At which biaxial strain in the (100) plane does the in-plane stress of Si2GeN4 (Pm) come to 2.62 GPa, within 0.60 GPa? I answered this with MACE-MPA-0 calculations in MACE 0.3.16. Runs can be done at -1.5, -0.75, +0.75 and +1.5 % and at no other setting.

My first run was at -1.5 %. It gave -6.40 GPa. The value so far is too low. Since more stretching needs more tensile stress, I moved to +0.75 %, which gave 2.90 GPa. Since this lies within the tolerance, no further runs were needed. The search took two runs in total. Between the runs, an interpolation puts the exact value of 2.62 GPa at about +0.682 %.